The question here is at which volume per atom the pressure of Ga (bcc) reaches 2.0 GPa, within 0.6 GPa. We answer it with calculations using revPBE in the unnamed plane-wave code. Calculations are available only at the following settings: 17.333, 18.119, 18.908, 19.696, 20.484, 21.271 and 22.059 Å³.

The first run, at 17.333 Å³, gives 7.7 GPa.
At this point the result is too high. It is known that a smaller volume means a higher pressure. The search therefore continues with 18.119 Å³, and the value becomes 4.5 GPa.
A straight line through the two latest points meets the target at roughly 18.73 Å³, so the next run is at the nearest available setting, 18.908 Å³. It yields 2.0 GPa.
This meets the target within the tolerance. In total the search took three runs.